Finding a target static permittivity among crystals that contain thorium

We search 16 crystals that contain thorium for a static permittivity of 48.4 within 1.0, running r2SCAN in the unnamed code on one candidate after another. The table below lists the band gap of each candidate from earlier calculations.

```
candidate          band gap (eV)
ThO2 (I4_1/amd)              3.5
ThGeO4 (I4_1/a)              4.9
ThHf2O6 (P-31m)              5.1
ThK2F6 (P-62m)               7.2
Th2SeN2 (I4/mmm)             2.3
ThSn2O6 (P-31m)              4.0
ThZr2O6 (C2/m)               5.0
ThTi2O6 (C2/c)               3.7
ThGeO4 (I4_1/amd)            4.7
ThZr2O6 (P-31m)              4.7
ThCs2F6 (P-62m)              7.0
Th2SiGeO8 (I-4m2)            5.1
ThTi2O6 (C2/m)               3.4
ThO2 (rutile)                4.7
ThO2 (fluorite)              4.9
ThO2 (Pnma)                  4.0
```

The choice draws on earlier results for crystals that contain thorium: where the band gap is larger, the static permittivity is mostly lower.

The search begins with ThO2 (Pnma). Its static permittivity comes out at 35.9.

To raise the value, we pick a crystal with a smaller band gap, Th2SeN2 at 2.3 eV. It gives 47.8.

This crystal satisfies the target of 48.4 within the tolerance, and the search closes after two runs.